### Target density for AlAs (rock salt): scan of share of As replaced by Sb

The density of AlAs (rock salt) is to reach 5.22 g/cm³ within 0.03 g/cm³. The share of As replaced by Sb needed is found by calculations with PBEsol in the unnamed plane-wave code. Of all settings, only 0, 25, 50, 75 and 100 % can be used for runs.

Run 1 at 0 %: 4.68 g/cm³.
The first run used the extreme setting, and its value was too low, so only settings on one side remain. Next is 50 %, giving 5.03 g/cm³.
A straight line through the last two runs reaches the target at about 77 %. The nearest available setting, 75 %, gives 5.20 g/cm³.
Done: 75 %, 5.20 g/cm³, after three runs.